Here we search among 11 crystals of three elements for one with a density of 2.773 g/cm³, within 0.300 g/cm³. Each candidate is calculated in turn with OFR2 in VASP. For every candidate we already know the mean atomic mass, given in the following table.

```
candidate	structure	mean atomic mass (u)
TiAl4Cu	I4/mmm	37
BaZn2Ni	R3m	82
KNbO3	Amm2	36
Ca3GaO	Pm-3m	41
Nb2CrMo3	R-3m	88
Ta2WMo	Heusler	160
CsNa2Sb	Heusler	75
Hf2InC	P6_3/mmc	121
Sc2C3N6	C2/m	19
AlAgO2	P6_3/mmc	42
BaMgAl3	I-4m2	49
```

Among crystals of three elements, a higher mean atomic mass has mostly gone together with a higher density in earlier results. This helps us decide which candidate to try. The first candidate is TiAl4Cu, and its density comes out as 3.327 g/cm³. The value is too high. KNbO3 has a lower mean atomic mass, namely 36 u, so it comes next, giving 4.642 g/cm³. With KNbO3, the result went away from the target, contrary to the rule of thumb. Clearly the mean atomic mass is not the whole story, but we continue. To bring the result down, we choose Sc2C3N6, whose mean atomic mass is lower at 19 u. The calculation gives 2.931 g/cm³. With this result inside the tolerance, the search has found its crystal after three runs.